Among 13 crystals of space group P4/mmm, we look for one with a maximum zone-centre phonon frequency without LO shift of 292.24 cm⁻¹, within 20.00 cm⁻¹. Each candidate is calculated in turn, using SevenNet-0 in SevenNet.

We already have the mean atomic mass for all candidates. These values are listed here.

```
candidate	mean atomic mass (u)
NaInS	57
LiNiO2	24
NiMo	77
TiAl2Ag	52
ScInN2	47
ScAlN2	25
TaCo2Ir	123
TaCo6W	90
ScGaN2	36
Ag6BrClO2	79
GaFe6Sn	65
Al5CoNi4	43
TaNbW2	160
```

In earlier results for crystals of space group P4/mmm, candidates with a higher mean atomic mass have mostly had a lower maximum zone-centre phonon frequency without LO shift, which points the search in a useful direction.

We calculate NiMo first and obtain 219.36 cm⁻¹.

To bring the value up, we pick NaInS, whose mean atomic mass of 57 u is lower. This yields 170.82 cm⁻¹.

The result for NaInS moved away from the target, against the rule of thumb, so the mean atomic mass is evidently not all that counts. We continue the search. To bring the value up, we pick ScAlN2, whose mean atomic mass of 25 u is lower. This yields 647.36 cm⁻¹.

Fitting a straight line to the last two results gives a mean atomic mass of about 49 u for the target. The best match left is ScInN2, with 47 u, and it gives 445.43 cm⁻¹.

That is too high, so next we take a crystal with a higher mean atomic mass: TiAl2Ag, whose mean atomic mass is 52 u. It gives 278.48 cm⁻¹.

Since the result lies within the tolerance, this is the crystal sought and no further candidates need checking.